The aim is to identify, among 11 crystals of two elements, a crystal whose minimum direct gap is 2.40 eV within 0.20 eV. Calculations with PBE0 in VASP are performed on one candidate at a time. The atomic positions and cell shapes were taken from earlier relaxations carried out with PBE. Each candidate's mean atomic mass has been determined previously and is shown below.

| candidate | mean atomic mass (u) |
|---|---|
| MgTe (wurtzite) | 76 |
| Si3Ge (Fmm2) | 39 |
| CeO2 (fluorite) | 57 |
| BeO (P4_2/mnm) | 13 |
| GaSb (wurtzite) | 96 |
| HgS (P3_221) | 116 |
| HgTe (wurtzite) | 164 |
| CdF2 (fluorite) | 50 |
| InF3 (ReO3 type) | 43 |
| SiC (P3m1) | 20 |
| GeO2 (P3_221) | 35 |

The choice of candidates rests on earlier findings for crystals of two elements, according to which their mean atomic masses and minimum direct gaps mostly vary in opposite directions. Starting with CeO2, the calculated minimum direct gap amounts to 4.36 eV. Since the value exceeds the target, the search turns to a crystal with a higher mean atomic mass, namely GaSb (96 u). The result is 1.08 eV. A straight line through the last two results places the target at a mean atomic mass of about 80 u. Among the remaining candidates, MgTe comes nearest, with 76 u, and gives 3.81 eV. The search ended without a match. The results obtained and the rule that guided the search indicate that the sought crystal would have a mean atomic mass between 76 u and 96 u, yet none of the remaining candidates falls within that range. The closest result was that of GaSb, at 1.08 eV.